**Search for a specific bulk modulus among crystals of four elements**

The question is which of 9 crystals of four elements has a bulk modulus of 30 GPa, within 1 GPa. The bulk modulus was calculated for one candidate at a time, with PET-MAD-S 1.6 in UPET 0.3.1. Earlier calculations provide the mean nearest-neighbour distance for every candidate, as shown in the following table.

| candidate | structure | mean nearest-neighbour distance (Å) |
|---|---|---|
| Al2Ga3Sb2As3 | Imm2 | 2.5011 |
| GeSnTeS | P4/mmm | 2.9430 |
| Ca3MgC4N8 | R-3m | 1.5134 |
| Pd4Sb4Te3Se | R3 | 2.6993 |
| Ba4HCl4F3 | I-42m | 2.8443 |
| Mg2BeCd4Se7 | R3m | 2.5291 |
| Ta2Nb2Mo2C3 | C2/m | 2.1525 |
| Na2SrCdSb2 | Pmc2_1 | 3.0918 |
| AlGaIn3P5 | Cm | 2.4315 |

Earlier results for crystals of four elements show that those with a larger mean nearest-neighbour distance mostly have a lower bulk modulus, and this is used to guide the choice of candidates.

The calculation for Pd4Sb4Te3Se, the first candidate, gives 74 GPa. The value is too high. Moving to a larger mean nearest-neighbour distance, the next candidate was Na2SrCdSb2, with 3.0918 Å, and it gave 30 GPa. That matches the target of 30 GPa, so this crystal is the one looked for.